Sought: the pressure at which the volume per atom of AlB5As6 (Amm2) reaches 17.422 Å³, within 0.060 Å³. This is answered by calculations with PBE+D3(BJ) in VASP. Only the settings 0, 0.5, 1 and 2 GPa can be used for runs.

At 0 GPa, the first result is 18.614 Å³. So far the result is too high. It is known that pressure lowers the volume per atom. The next setting was therefore 1 GPa, which gave 17.962 Å³. The last two runs, joined by a straight line, point to about 1.83 GPa. At 2 GPa, the nearest available, 17.446 Å³ is obtained. The target is reached within the tolerance, and the search is stopped.

The runs are collected in the following table, in the order in which they were carried out.

| pressure (GPa) | volume per atom (Å³) |
|---|---|
| 0 | 18.614 |
| 1 | 17.962 |
| 2 | 17.446 |